The question is which of 10 crystals of space group R-3m has a Fermi velocity within 0.20 ×10⁵ m/s of 1.36 ×10⁵ m/s. LDA calculations in CP2K 2026.2 are done for one candidate at a time. Structural relaxation had been carried out beforehand with PBEsol. The table lists the mean atomic mass of the candidates, which is already available.

```
candidate	mean atomic mass (u)
NaVO2	26.5
Zr2CN	52.1
AgSbTe2	121.2
CdPbTe2	143.7
FeCo	57.4
NiCu	61.1
AgInTe2	119.5
NaNiO2	28.4
FeCuSe2	69.3
Ti2CN	30.4
```

For crystals of space group R-3m, earlier results indicate that the Fermi velocity is mostly higher when the mean atomic mass is higher. This rule guided the next choice. The first calculation is for NaVO2 and gives 0.93 ×10⁵ m/s. Too low a value calls for a higher mean atomic mass. The next candidate, Ti2CN with 30.4 u, gives 6.12 ×10⁵ m/s. The result is too high, so a crystal with a lower mean atomic mass is chosen next: NaNiO2, with 28.4 u. It gives 1.40 ×10⁵ m/s. With this result the search is complete: this crystal is the one required.